Looking among single layers for one with the wanted ionisation energy

The question here is which of 13 single layers has an ionisation energy of 5.087 eV, within 0.100 eV. The ionisation energy is calculated with PBE+D3 in SIESTA 5.4.2, one candidate at a time. The table below lists the band gap for each candidate, taken from earlier calculations.

```json
[
  {"candidate": "Bi2Te2Se", "band gap (eV)": 0.96},
  {"candidate": "AlN", "band gap (eV)": 3.15},
  {"candidate": "MgCl2", "band gap (eV)": 6.28},
  {"candidate": "ZnGa2Se4", "band gap (eV)": 0.48},
  {"candidate": "MgBr2", "band gap (eV)": 5.13},
  {"candidate": "InBiBr6", "band gap (eV)": 2.70},
  {"candidate": "ZnGa2S4", "band gap (eV)": 1.30},
  {"candidate": "CaCdCl4", "band gap (eV)": 4.26},
  {"candidate": "InBr3", "band gap (eV)": 2.81},
  {"candidate": "LaBiS2O", "band gap (eV)": 0.92},
  {"candidate": "SnO", "band gap (eV)": 2.42},
  {"candidate": "Sb2Te2Se", "band gap (eV)": 0.91},
  {"candidate": "MgH2O2", "band gap (eV)": 4.04}
]
```

In earlier results for single layers, the ones with a larger band gap were mostly also the ones with a higher ionisation energy, and that guided the order of the search.

Starting with SnO, the result was 5.244 eV. The value is too high, so the next choice was Bi2Te2Se, whose band gap is smaller at 0.96 eV. It came out at 5.435 eV. Against the rule of thumb, Bi2Te2Se took the result further from the target. So the band gap is only part of the picture, and the search continues. Since the result is above the target, I moved to a smaller band gap and took ZnGa2Se4 (0.48 eV), which gave 4.677 eV. A linear estimate from the last two results points to a band gap of about 0.74 eV. I took Sb2Te2Se, the nearest of those left with 0.91 eV, and got 5.032 eV. Since that is close enough to 5.087 eV, this crystal is the one the search was meant to find, and the search ends after four runs.